Among 12 films with (001) faces that contain tin, one with a surface energy of 1.007 J/m², within 0.060 J/m², is sought. Candidates are calculated one at a time with PBEsol in VASP.

Earlier calculations supply the mean nearest-neighbour distance of the candidates, which the table below collects.

```
candidate,crystal structure,film,mean nearest-neighbour distance (Å)
SnTe(001),rock salt,9.4 Å,3.04
ZnSn2O5(001),Cmcm,5.1 Å,1.97
Mg2AgSn2(001),I4_1/amd,10.5 Å,2.80
Zn2Ni3Sn2(001),C2/m,14.1 Å,2.45
Sn(001),I4_1/amd,11.3 Å,2.97
GeSn3(001),C2/c,6.0 Å,2.85
MnCu2Sn(001),Cmcm,6.5 Å,2.63
SnSe(001),rock salt,11.9 Å,2.76
Cu3Sn(001),Pmmn,9.6 Å,2.56
Ti3Sn(001),Cmcm,4.7 Å,2.70
ZnSnSb2(001),P-4m2,14.1 Å,2.87
CuAgSn(001),I4/mmm,18.9 Å,2.70
```

Among films with (001) faces that contain tin, a larger mean nearest-neighbour distance has mostly come with a lower surface energy in earlier results, which guides the selection.

First, CuAgSn(001) is calculated, giving 0.615 J/m². Since the result is too low, Cu3Sn(001) is taken next, with its smaller mean nearest-neighbour distance of 2.56 Å. It gives 0.984 J/m². This is the crystal in question, and no further candidates need be examined.